At what strain along [010] under uniaxial stress does the density of NbPF (Cmmm) come to 5.06 g/cm³, within 0.01 g/cm³? To find out, calculations were run with PBEsol in Quantum ESPRESSO 7.5. Calculations are available only at the settings -3.6, -2.4, -1.2 and 0 %.

At 0 %, the first calculation yields 4.96 g/cm³.

At this stage the value was too low. It is known that stretching a crystal usually lowers its density. The search therefore turned to -1.2 %, and the result was 5.00 g/cm³.

The last run came closer but fell short, so the setting is moved further, to -3.6 %. This gives 5.06 g/cm³.

The result falls within the tolerance, which ends the search after three runs.